The task is to find, among 12 crystals with the hcp structure, a crystal with a bulk modulus of 57 GPa within 8 GPa. We calculate one candidate after another with PBEsol, using GPAW 26.7.0.

The table below lists the volume per atom for each candidate, taken from earlier calculations.

```
candidate,volume per atom (Å³)
Sn,26.06
Ag,16.71
La,34.62
Cu,11.47
Be,7.97
Tl,28.32
Pd,14.65
Os,13.83
Mg,22.40
Pb,29.75
Sr,52.25
Li,20.40
```

Among crystals with the hcp structure, a larger volume per atom mostly goes with a lower bulk modulus, according to earlier results. This guides which candidate I pick next.

We begin the search with La. Its bulk modulus comes out as 27 GPa.

Since the last value is too low, the next candidate is Pb, with a smaller volume per atom of 29.75 Å³. We obtain 47 GPa.

A linear estimate from the last two results points to a volume per atom of about 27.32 Å³. Tl comes closest among those left, with 28.32 Å³, and gives 37 GPa.

With Tl, the result moves the wrong way, contrary to the rule of thumb. This shows that more than the volume per atom matters, so we keep searching. Because the result is too low, we move to a smaller volume per atom and choose Sn (26.06 Å³). Its result is 56 GPa.

This matches 57 GPa within the tolerance, so the search ends here after four runs.